Calculations with PBE in VASP 6.6.1 are used to establish the biaxial strain in the (0001) plane that gives Ba3SrNb2O9 (P-3m1) a band gap of 2.81 eV, to within 0.02 eV. The available settings are restricted to -1.5, 0, +1.5 and +3 %.

The search is begun at 0 %, where 2.93 eV is found. Too high a value is obtained, and with one run alone the direction cannot be judged. A second run at +3 % gives 2.68 eV.

The last two runs, joined by a straight line, put the target at roughly +1.4 %. The run is made at +1.5 %, the nearest available setting, and gives 2.81 eV. The result agrees with the target, 2.81 eV, to within the tolerance. The search is therefore stopped.

The calculations referred to above are collected in the table that follows, listed in sequence.

```
strain (%)	band gap (eV)
0	2.93
3	2.68
1.5	2.81
```